The question is which number of layers brings the band gap of SnSeS (P3m1) to 0.280 eV, with a tolerance of 0.030 eV. It is answered with LDA calculations in GPAW. Geometries come from a prior relaxation with PBE+D3(BJ). Only the following settings can be computed: 1, 2, 3 and 5 layers.

At 3 layers, the first calculation gives 0.554 eV. The value is too high. A single run gives no direction, so a second run follows at 1 layer, giving 0.787 eV. Reversing direction, the next run is at 5 layers and yields 0.269 eV. This is within the tolerance, and the search ends here.